Which of 11 crystals of space group Amm2 has a Young's modulus of 103 GPa, to within 10 GPa? We calculate the Young's modulus with PET-OMAD-S in UPET 0.3.1, one candidate at a time.

Below is the volume per atom of each candidate, taken from earlier calculations.

```
candidate  volume per atom (Å³)
Ba2HfTiO6                13.654
Ag7Au2Sn3                18.766
Ba2GeSn5                 29.738
Ba2Ge5Sn                 25.734
Sr2Mg5Pt5                19.913
Ti10SiGe5                15.556
Ba2TiSnO6                13.480
Al4AsP3                  21.038
Nb6B3C                   12.203
TaVWN3                    9.752
CsRbAg4I6                38.077
```

For crystals of space group Amm2, earlier results suggest that volume per atom and Young's modulus mostly move in opposite directions. A candidate with a larger volume per atom is therefore likely to have a lower Young's modulus, and we choose accordingly. Our first candidate, Nb6B3C, has a Young's modulus of 375 GPa. The value lies above the target. Moving to a larger volume per atom, we calculate Ba2Ge5Sn, whose volume per atom is 25.734 Å³, and get 51 GPa. A linear estimate from the last two results points to a volume per atom of about 23.562 Å³. Of those left, Al4AsP3 is nearest at 21.038 Å³. It gives 103 GPa. The search is finished, since this crystal comes close enough to 103 GPa. It took three runs.